The aim is the share of S replaced by Se giving CdS (zinc blende) a volume per atom of 25.437 Å³, within 0.200 Å³, found by r2SCAN calculations in VASP. Values exist only at 0, 25, 50, 75 and 100 %, with no intermediate settings.

Run one, at 50 %, gives 27.134 Å³.

This is too high, and the direction is not yet known, so a second run is made at 75 %, giving 28.008 Å³.

A straight line through the last two runs reaches the target at about 1 %, and the nearest available setting, 0 %, gives 25.455 Å³.

This is within the tolerance of the target, and the search ends.